Using PET-MAD-S 1.6 in UPET, we search for the biaxial strain in the (100) plane that gives CaLi4B2O6 (Pnnm) a mean nearest-neighbour distance of 1.643 Å, within 0.001 Å. Only the settings -1.5, 0, +1.5 and +3 % were available for the calculations.

Starting with 0 %, we get 1.626 Å. The value so far is too low. Since stretching a crystal usually moves its atoms apart, the next setting should lie on the side that corrects this, so we try +1.5 %, which gives 1.635 Å. From the last two runs, a linear estimate gives about +2.8 %. We take the nearest available setting, +3 %, and obtain 1.643 Å. The result at +3 %, 1.643 Å, is close enough to 1.643 Å, and the search ends after three runs.